Calculations with PBEsol, run in VASP, can tell us at which strain along [0001] under uniaxial stress the minimum direct gap of GaIn2P3 (P3m1) comes to 0.547 eV, within a tolerance of 0.005 eV. Only the following settings can be computed: -0.75, 0, +0.75 and +1.5 %.

The search opens at 0 %, with a result of 0.535 eV. This falls short of the target. One result alone cannot tell us the direction to go, so we try -0.75 % next and get 0.560 eV. The target of 0.547 eV lies between the results for -0.75 % and 0 %, two neighbouring settings, but neither of them comes within the tolerance. The closer of the two is 0 %, with 0.535 eV. A straight line drawn between the two results would reach the target at about -0.36 %.